Biaxial strain in the (100) plane required for a given volume per atom of PdPtSiGe (P2_1/m)

For PdPtSiGe (P2_1/m), the biaxial strain in the (100) plane is sought at which the volume per atom equals 15.863 Å³ within 0.020 Å³. All runs use r2SCAN in GPAW 26.7.0. Runs exist for -1, -0.5, 0, +0.5 and +1 % only.

The first run, at 0 %, gives 15.697 Å³.

At this point the value is too low. From physics, stretching a crystal usually gives it more volume, so +1 % comes next, with a result of 15.875 Å³.

That result meets the target of 15.863 Å³ within the tolerance, so no further runs are needed.